**Tuning the volume per atom of Si2Ge3Sn (Imm2) through the biaxial strain in the (001) plane**

At which biaxial strain in the (001) plane does the volume per atom of Si2Ge3Sn (Imm2) come to 24.60 Å³, within 0.05 Å³? This is answered with calculations using SevenNet-0 in SevenNet 0.13.0. At settings other than -2.4, -1.2, 0, +1.2 and +2.4 %, no runs could be done.

Starting at 0 % gives a value of 24.07 Å³. Up to this point the value was too low. It is known that stretching a crystal usually gives it more volume, so the search moved to +1.2 % and obtained 24.32 Å³. A straight line through the last two runs reaches the target at about +2.5 %. The nearest available setting is +2.4 %, which gives 24.57 Å³. The result lies close enough to 24.60 Å³ to count as a match, and the search stopped here.